**Finding a wanted elastic constant C11 among crystals that contain carbon**

Target: an elastic constant C11 of 496 GPa, within 20 GPa. Candidates: 13 crystals that contain carbon. Each is calculated with PET-OMAD-S in UPET 0.3.1, one at a time.

The following table gives the formation energy of every candidate. The values come from earlier calculations.

| candidate | formation energy (eV/atom) |
|---|---|
| Si5Ge3PbC3 (P3m1) | 0.447 |
| Ta2CS (R-3m) | -0.752 |
| Hf4CN3 (Pm-3m) | -1.756 |
| Ti2VCN2 (P3m1) | -1.449 |
| VGaC2 (P6_3mc) | 0.407 |
| Zr3Ta2MoC6 (P3m1) | -0.735 |
| Si5CN8 (F-43m) | -0.731 |
| VSi3C4 (P3m1) | -0.134 |
| Ge3Pb5C2 (I-4m2) | 0.861 |
| ZrTa3Al2C2 (P3m1) | -0.622 |
| In2TeC (R-3m) | 0.613 |
| TaGeSnC (P3m1) | 0.641 |
| Si7GeC8 (P3m1) | -0.183 |

For crystals that contain carbon, a higher formation energy mostly goes with a lower elastic constant C11. The choice of candidate follows this.

Ta2CS is calculated first. The elastic constant C11 is 305 GPa. This is too low. A crystal with a lower formation energy is next: Hf4CN3, with -1.756 eV/atom. It gives 572 GPa. A linear estimate from the last two results gives a formation energy of about -1.470 eV/atom. The closest remaining candidate is Ti2VCN2 (-1.449 eV/atom), which gives 493 GPa. This is the crystal sought. The search ends after three runs.